Search for the pressure that sets the shortest interatomic distance of CsSnI3 (cubic perovskite)

This section searches for the pressure that gives CsSnI3 (cubic perovskite) a shortest interatomic distance of 2.85 Å, with a tolerance of 0.01 Å. All runs use PBEsol, as implemented in the unnamed code. Calculations are available only at -2, -1, 0, 0.3, 0.7, 1.5, 3, 5, 7.5 and 10 GPa.

We start at 0 GPa, which gives 3.06 Å.
Given that pressure usually brings the atoms closer together and that the present value is too high, the next run uses 3 GPa. Its result is 2.94 Å.
A straight line through the two latest runs meets the target at roughly 5.25 GPa. The next run is therefore at 5 GPa, the nearest available setting, giving 2.89 Å.
A linear estimate from the last two runs places the target near 6.60 GPa. The closest setting that can be run is 7.5 GPa, and it gives 2.83 Å.
Since 2.85 Å falls between the results for the neighbouring settings 5 GPa and 7.5 GPa, and neither result is within the tolerance, no setting is accepted. The closest is 7.5 GPa, with 2.83 Å. A straight line through both results meets the target at about 6.67 GPa.